### Searching crystals of three elements for a given band gap

The aim is to find, among 11 crystals of three elements, a crystal whose band gap is 1.30 eV to within 0.10 eV. Candidates were calculated one after another using PBE in CP2K 2026.2. All calculations start from structures relaxed with r2SCAN.

The known mean atomic masses of the candidates are as follows.

| candidate | mean atomic mass (u) |
|---|---|
| CaMgF4 (P4/mmm) | 23.4 |
| BaSnF6 (P2/m) | 46.3 |
| Ta3WC2 (P-3m1) | 125.1 |
| MgZn2Te3 (Imm2) | 89.6 |
| ZrTa2C3 (P-3m1) | 81.5 |
| Mg3ZnO4 (Pmmm) | 25.3 |
| TaMoC2 (R3m) | 75.2 |
| Ta2V3Si (P6_3/mmc) | 90.5 |
| Ge2SnN4 (P2_1/m) | 45.7 |
| CuBiBr4 (R-3m) | 98.7 |
| BaSiF6 (P2/m) | 34.9 |

For crystals of three elements, earlier results indicate that the band gap is mostly smaller where the mean atomic mass is higher. The choice of candidates follows this tendency. Starting with TaMoC2, the result is 0.00 eV. The value lies below the target. BaSnF6, whose mean atomic mass is lower at 46.3 u, is therefore calculated next and gives 0.89 eV. Linear estimate from the last two results: a mean atomic mass of about 33.0 u. The closest remaining candidate is BaSiF6, at 34.9 u. It gives 1.86 eV. Linear estimate from the last two points: target at a mean atomic mass of about 41.5 u. Closest remaining candidate: Ge2SnN4, at 45.7 u. Result: 1.34 eV. Since the value is within the tolerance, this crystal is identified as the one sought, and no further candidates need to be examined.